Worked example: searching crystals of space group P3m1 for a given volume per atom

Using MACE 0.3.16 and MACE-MPA-0, the volume per atom of 8 crystals of space group P3m1 is calculated candidate by candidate until one reaches 19.44 Å³ within 0.60 Å³. For every candidate, the mean atomic mass is known in advance:

```
candidate	mean atomic mass (u)
AlGa3AsN3	44.1
GaAlSb2	85.1
Al2SbP	51.7
Ge3Sn2C3	61.4
Ni3PtRu3Ge4	87.7
Nb4MoCN4	53.6
V2Si3C5	24.6
B5SbN6	21.7
```

Among crystals of space group P3m1, earlier results show that the volume per atom is mostly larger where the mean atomic mass is higher. This rule guides the search.

Starting with AlGa3AsN3, the calculation gives a volume per atom of 13.67 Å³.

As the value falls short of the target, the next candidate should have a higher mean atomic mass. This is Ge3Sn2C3, at 61.4 u, which gives 17.33 Å³.

To bring the value up, the next candidate has a higher mean atomic mass: GaAlSb2 (85.1 u). It returns 29.86 Å³.

In this exercise the search finds no crystal. The results so far, read with the guiding rule, narrow the mean atomic mass of the wanted crystal to the range from 61.4 u to 85.1 u. No untried candidate has a value in that range. The best result, 17.33 Å³, belongs to Ge3Sn2C3.